Matching a desired minimum direct gap across crystals of space group Fd-3m

The question here is which of 8 crystals of space group Fd-3m has a minimum direct gap of 4.2 eV, within 0.2 eV, with the minimum direct gap calculated for one candidate at a time at the PBE0@PBE level in GPAW 26.7.0. All crystals were first relaxed at the PBEsol level, and these structures were then used throughout. For all candidates the mean atomic mass is available in advance, as the following table shows.

| candidate | mean atomic mass (u) |
|---|---|
| Sn3N4 | 58.88 |
| SiO2 | 20.03 |
| La2Hf2O7 | 67.89 |
| Si3N4 | 20.04 |
| Hf3N4 | 84.50 |
| In2Ge2O7 | 44.26 |
| La2Sn2O7 | 57.02 |
| SnS2 | 60.94 |

Earlier results for crystals of space group Fd-3m point to a common trend: where the mean atomic mass is higher, the minimum direct gap is mostly smaller. This relation guided the choice of candidates. Beginning with Sn3N4, one obtains a minimum direct gap of 2.2 eV. Because the last value is too low, In2Ge2O7 is chosen next for its lower mean atomic mass of 44.26 u, yielding 3.8 eV. The value lies below the target, which points to a candidate whose mean atomic mass is lower. For Si3N4, with 20.04 u, the result is 5.4 eV. In this case the search was unsuccessful. Its guiding rule and the data gathered indicate that the wanted crystal would have a mean atomic mass between 20.04 u and 44.26 u. Because no untested candidate lies within that interval, the search stopped at this point, with In2Ge2O7's value of 3.8 eV as the nearest result.